## Finding a crystal with a set shear modulus among crystals of space group I4/mmm

Which of 12 crystals of space group I4/mmm has a shear modulus of 27.06 GPa, within 3.00 GPa? The shear modulus is calculated with SevenNet-0 in SevenNet, one candidate at a time.

For every candidate, the volume per atom is already available from previous calculations and is listed below.

```
candidate   volume per atom (Å³)
Ba4SrO5                    21.25
CsRb3H2Br2                 41.59
CoNi2Sn6                   20.59
FeCo4                      10.80
Mg6CdO7                    10.42
Mg5Cu2O7                    9.64
YScAl2As4                  21.39
Pd2Pt3                     15.69
HfTi2N3                    10.44
Sc3In2N5                   12.08
Cd3Br4F2                   31.41
Hf2TiP2O                   16.05
```

In earlier results for crystals of space group I4/mmm, volumes per atom and shear moduli mostly move in opposite directions: a larger volume per atom, a lower shear modulus. The selection follows this trend.

We start with Mg6CdO7 and obtain 75.91 GPa. Above the target. Next is YScAl2As4, whose volume per atom is larger at 21.39 Å³, with a result of 27.16 GPa. This crystal is the one sought, and the search ends here.